Finding the biaxial strain in the (001) plane at which AlSb (zinc blende) reaches a given volume per atom

The volume per atom of AlSb (zinc blende) depends on the biaxial strain in the (001) plane. We seek the setting that gives 30.5 Å³, within 0.1 Å³, using calculations with SevenNet-0 in SevenNet 0.13.0. The search is restricted to the settings at which runs can be performed, namely -1.5, 0, +1.5 and +3 %.

Starting at 0 %, we obtain 30.2 Å³. We know from physics that stretching a crystal usually gives it more volume. With the present value too low, the appropriate next setting is +3 %, and the calculation there gives 30.9 Å³. A linear estimate from the last two results places the target near +1.3 %. We therefore run at +1.5 %, the nearest setting available, and obtain 30.6 Å³. This value is close enough to 30.5 Å³, and the search is complete after three runs.